### A target Debye temperature among crystals of three elements

The target is a Debye temperature of 315.7 K, with a tolerance of 30.0 K, among 15 crystals of three elements. Each candidate is calculated in turn with r2SCAN in VASP. Listed below is the volume per atom of the candidates, as found in earlier calculations.

| candidate | structure | volume per atom (Å³) |
|---|---|---|
| LuTlSe2 | R-3m | 28.1 |
| Sc3InB | Pm-3m | 20.6 |
| AlRu2Mo | Heusler | 14.1 |
| AlGa3Sb4 | Cm | 29.0 |
| Al2InP3 | P3m1 | 22.1 |
| AlIn5N6 | P31m | 14.6 |
| TiSi3O8 | Pmmm | 8.5 |
| Sr4H7F | P-43m | 16.7 |
| Ti4C3N | Pm-3m | 10.0 |
| Ca3SiN | Pm-3m | 22.0 |
| MgGeAs2 | I-42d | 24.6 |
| GaFeCo2 | Heusler | 11.4 |
| Cd2HgSe3 | P3m1 | 29.2 |
| Y3GaN4 | R-3m | 13.3 |
| Cd4Se3S | P-43m | 28.0 |

Among crystals of three elements, a larger volume per atom has mostly gone with a lower Debye temperature in earlier results, and the search uses this as a guide. A first calculation for LuTlSe2 yields a Debye temperature of 198.7 K. With the result too low, MgGeAs2 follows, having a smaller volume per atom of 24.6 Å³. It gives 303.9 K. This is the crystal that was looked for, so the search ends here.